Calculations with PET-MAD-S 1.6 in UPET are run on one candidate at a time to find which of 13 crystals that contain zirconium has a maximum zone-centre phonon frequency without LO shift of 242 cm⁻¹, within 20 cm⁻¹.

The following table lists the candidates together with their bulk modulus, which earlier calculations had already provided.

| candidate | structure | bulk modulus (GPa) |
|---|---|---|
| ZrHfSiN | R3m | 163.49 |
| ZrHfN2 | P4mm | 217.69 |
| ZrPtGe2 | Pmn2_1 | 110.83 |
| Zr2TaSiC4 | P3m1 | 171.24 |
| Zr2Hf3N5 | C2/m | 218.53 |
| MgZrTlIr | F-43m | 116.71 |
| Zr3CN2 | I4/mmm | 212.77 |
| CaZrGa2Pb2 | Amm2 | 51.56 |
| ZrTiSi2 | Cmmm | 113.37 |
| ZrMo3N4 | P2/m | 277.71 |
| Zr2HfTiN4 | Imm2 | 236.19 |
| Zr6AlSiC4 | P-6m2 | 149.70 |
| Zr2TiMoN4 | P2/m | 247.60 |

For crystals that contain zirconium, earlier results show that the bulk modulus and the maximum zone-centre phonon frequency without LO shift mostly rise together, with a higher bulk modulus usually meaning a higher maximum zone-centre phonon frequency without LO shift. This pattern guided which candidates were tried. The search starts with Zr2TaSiC4, whose maximum zone-centre phonon frequency without LO shift comes out at 792 cm⁻¹. To bring the value down, the search turns to ZrPtGe2, which has a lower bulk modulus of 110.83 GPa. Its result is 242 cm⁻¹. This crystal is therefore the one the search was looking for, found after two runs.